The aim is to find the strain along [001] under uniaxial stress at which ZnAl2FeNi2 (Pm) has a volume per atom of 11.90 Å³, within 0.01 Å³. The runs were made with PET-OMat-S in UPET 0.3.1. Only the settings -1, 0, +1 and +2 % are available for runs.

The result of the first run, at 0 %, is 11.94 Å³.

Here the value is too high, and stretching a crystal usually gives it more volume. This points to -1 % as the next setting, which yields 11.90 Å³.

This meets the target of 11.90 Å³ within the tolerance, and no further runs are needed.